Which of 14 crystals of space group F-43m has a minimum direct gap of 0.60 eV, within 0.10 eV? To find out, we calculate the minimum direct gap with PBEsol in GPAW 26.7.0, one candidate at a time.

From previous calculations, the candidates have these values of formation energy:

```
candidate   formation energy (eV/atom)
CaHfSnPbO6                       −2.36
SrZrHfPbO6                       −2.93
SiSn6O8                          −1.60
CaTiSnPbO6                       −2.28
MgZnIn4O8                        −1.76
SrMgHfTiO6                       −2.94
InAlSb2                          −0.09
CaZrSnPbO6                       −2.36
Cu8SeSO2                         −0.13
AlInAs2                          −0.30
BaNaCeAsO6                       −2.36
BaSrZrHfO6                       −3.37
KLaNbBiO6                        −2.25
NaHfNbPbO6                       −2.54
```

For crystals of space group F-43m, earlier results show that formation energy and minimum direct gap tend to move in opposite directions: a higher formation energy mostly means a smaller minimum direct gap. We use this to pick the next candidate. First up is SrMgHfTiO6, and its minimum direct gap is 1.61 eV. The result is above the target, so we turn to a crystal with a higher formation energy, namely MgZnIn4O8 (−1.76 eV/atom), which gives 1.57 eV. The value lies above the target. A crystal with a higher formation energy should help, so AlInAs2 (−0.30 eV/atom) is next, giving 0.60 eV. That settles it: this crystal is the one we were after.